## Al4GaIr5 (P4/mmm): setting the mean nearest-neighbour distance through the choice of shear strain between [110] and [001]

The aim was a mean nearest-neighbour distance of 2.578 Å for Al4GaIr5 (P4/mmm), to within 0.003 Å, by adjusting the shear strain between [110] and [001]. The calculations used HSE06 in the unnamed code. Calculations can only be run at the following settings: 0, +1.5, +3 and +4.5 %.

At 0 %, the calculation gives 2.589 Å.

An extreme setting was used first, and the value it produced is too high. The remaining options are all on one side, so the next run is at +1.5 %, with the result 2.572 Å. Neither 0 % nor +1.5 % gives a result within the tolerance, although the target of 2.578 Å lies between their results and the two are neighbouring settings. The search therefore ends with no match. The better of the two is +1.5 %, at 2.572 Å, and a straight line between the results would meet the target near +1.0 %.